For ScGa3O6 (Cm), the aim is a volume per atom of 10.332 Å³, within 0.020 Å³. The biaxial strain in the (001) plane is varied, and each setting is calculated with GFN1-xTB in tblite. Calculations are available only at 0, +1, +2 and +3 %.

The search begins at +3 %, which yields 10.757 Å³. So far the value is too high. The relevant fact is that stretching a crystal usually gives it more volume. Accordingly, +1 % is tried next. Its result is 10.473 Å³.

A straight line through the last two runs reaches the target at about 0.0 %. The nearest available setting is 0 %, which gives 10.334 Å³. With this value the target is reached within the tolerance. The search is complete.